### Identifying a crystal with a given minimum direct gap among crystals that contain tellurium

The task is to find, among 10 crystals that contain tellurium, a crystal whose minimum direct gap is 3.213 eV, within 0.100 eV. Each candidate is calculated in turn with HSE06 as implemented in VASP 6.6.1.

The mean atomic mass of each candidate is already known and is listed below.

| candidate | structure | mean atomic mass (u) |
|---|---|---|
| MgAg2SnTe3S | Cc | 97 |
| AgInTe2 | I-42d | 119 |
| Mg2ZnCdTe4 | Cm | 92 |
| GaAuTe2 | I-42d | 130 |
| PbTe | NiAs type | 167 |
| MgHg2PbTe4 | R3m | 143 |
| ZnBeTe2 | I-42d | 82 |
| Li2SiTe3 | Imm2 | 71 |
| AlGaTeS2 | Pmm2 | 58 |
| ZnCu2SiTe4 | I-42m | 91 |

The choice of the next candidate follows a tendency seen in earlier results for crystals that contain tellurium, where a higher mean atomic mass mostly goes with a smaller minimum direct gap.

We start with MgAg2SnTe3S, which gives 0.860 eV. With the result below the target, we continue with AlGaTeS2, whose mean atomic mass is lower at 58 u. It gives 3.321 eV. From the last two results, a linear estimate suggests a mean atomic mass of about 60 u. We therefore calculate Li2SiTe3, whose mean atomic mass of 71 u is the closest left, and obtain 0.924 eV. For the wanted crystal, the guiding rule and the computed results point to a mean atomic mass in the range from 58 u to 71 u. None of the candidates not yet tried lies within that range, and so the search stops after the three runs. The nearest value we obtained was 3.321 eV, for AlGaTeS2.